**Selection among crystals of space group P2_13 by Debye temperature**

Problem: which of 10 crystals of space group P2_13 has a Debye temperature of 440 K within 7 K? The Debye temperature is calculated one candidate at a time with PET-OMAD-S in UPET. For each candidate, the mean nearest-neighbour distance is available from earlier calculations. The values are these:

| candidate | mean nearest-neighbour distance (Å) |
|---|---|
| AlPd | 2.5541 |
| AlPt | 2.5946 |
| Al2AsP | 2.3738 |
| PdSi | 2.5553 |
| PdSbS | 2.5105 |
| IrSbSe | 2.5568 |
| Na3PSe3 | 2.5846 |
| FeSi | 2.2559 |
| GaPt | 2.5875 |
| AlRu | 2.4589 |

In earlier results for crystals of space group P2_13, the Debye temperature mostly falls as the mean nearest-neighbour distance rises: a larger mean nearest-neighbour distance goes with a lower Debye temperature. The candidates are chosen accordingly.

1. PdSi is calculated first. Its Debye temperature is 294 K.
2. Too low. Next: AlRu, with a smaller mean nearest-neighbour distance (2.4589 Å). Result: 439 K.

This is the crystal sought. The search is complete after two runs.